We searched for the pressure that brought the lattice parameter a of Si3SnO8 (C2/m) to 8.5572 Å, to within 0.0090 Å, using PET-OMAD-S calculations in UPET. Only a fixed set of settings was available for the simulations: 0, 3, 6 and 9 GPa.

The search began at 0 GPa, which gave 8.5776 Å. The value so far was too high. Since pressure usually shortens the lattice parameters, the next run used 3 GPa, which gave 8.5347 Å. Neither of the two neighbouring settings, 0 GPa and 3 GPa, gave a result within the tolerance, even though 8.5572 Å lay between their values. The best of them was 0 GPa, with 8.5776 Å. A straight line between the two results met the target at roughly 1.4 GPa.